Choice of the biaxial strain in the (001) plane for a given minimum direct gap of WMoO6 (P4cc)

We search for the biaxial strain in the (001) plane that brings the minimum direct gap of WMoO6 (P4cc) to 0.937 eV ± 0.009 eV. All runs use PBEsol in VASP. Only the settings -2.4, -1.6, -0.8 and 0 % can be used.

The search begins at 0 %, which gives 0.805 eV. The starting setting was at the edge of the range, and its value is too low. So the search can only move one way. Next is -1.6 %, with a result of 0.936 eV. This lies within the tolerance. The search stops here, after two runs.